**Tuning the volume per atom of Sc2AlGa (Cmmm) by biaxial strain in the (100) plane**

At which biaxial strain in the (100) plane does the volume per atom of Sc2AlGa (Cmmm) reach 19.554 Å³, within 0.030 Å³? This is answered here by calculations with PBE in CP2K. For reference, the available settings are 0, +0.8, +1.6 and +2.4 %, and no others.

At 0 %, the first calculation yields 19.218 Å³.

The value so far is too low. Since stretching a crystal usually gives it more volume, the next run moves to +1.6 %, which gives 19.571 Å³.

This lies within the tolerance, so the search ends after two runs.